A target mean nearest-neighbour distance among crystals of space group Cm

The question is which of 10 crystals of space group Cm reaches a mean nearest-neighbour distance of 2.4321 Å, to within 0.0100 Å. Each candidate is calculated in turn using r2SCAN+D3(BJ) in VASP. The mean atomic mass is already known for each candidate and is listed in the table below.

```
candidate	mean atomic mass (u)
Mo4Te2SeS5	73.19
Ga2InSe3	81.86
W4SeS7	86.56
InSb3Te6	124.57
In5BiSe9	99.59
Ga3InSe4	79.98
GaInSe2	85.62
Al4Se3S	47.11
ZrSnSe2S2	72.00
GaIn3Te2SeS	97.55
```

For crystals of space group Cm, earlier results show that a higher mean atomic mass mostly goes with a larger mean nearest-neighbour distance, and the choice of candidates followed this trend.

For the first candidate, In5BiSe9, the result is 2.6892 Å. Because this is too high, we move to a lower mean atomic mass and calculate ZrSnSe2S2, whose mean atomic mass is 72.00 u. This gives 2.6006 Å. The value lies above the target. The next candidate, Al4Se3S, has a lower mean atomic mass of 47.11 u and gives 2.3902 Å. From the results so far and the rule that guided the search, the wanted crystal should have a mean atomic mass between 47.11 u and 72.00 u. None of the untried candidates lies in this range. The closest result was that of Al4Se3S, with 2.3902 Å.